Which of 12 crystals of three elements has a bulk modulus of 209.93 GPa, within 8.00 GPa? To answer this, the bulk modulus is calculated for one candidate at a time with LDA in SIESTA.

Values of the volume per atom for all candidates, obtained in earlier calculations, are collected in the table below.

```
candidate         structure  volume per atom (Å³)
Li2CdPb             Heusler                18.155
MgCdSe2               P-4m2                26.666
TaNbBi2                Imm2                22.224
TaNbP2                 Imm2                15.263
CaTiO3     cubic perovskite                11.062
ZnCd2Se3               P3m1                25.090
GaInP2                P-4m2                22.439
CsNa2As             Heusler                26.771
AlRu2W              Heusler                13.785
KAlO2                 Fd-3m                15.538
InAlSb2               P-4m2                31.244
Li3TaS4               P-43m                25.873
```

The choice is guided by earlier results for crystals of three elements: within that group, those with a larger volume per atom mostly show a lower bulk modulus.

The first candidate is TaNbBi2, with a bulk modulus of 132.67 GPa. This is too low, so the next candidate has a smaller volume per atom: Li2CdPb, with 18.155 Å³. It gives 45.95 GPa. This goes against the rule of thumb: Li2CdPb lies further from the target, showing that volume per atom is not the whole story. The search goes on. Since the result falls short of the target, CaTiO3 is chosen next for its smaller volume per atom of 11.062 Å³. Its value is 205.12 GPa. This is the crystal sought, as its value is close enough to 209.93 GPa.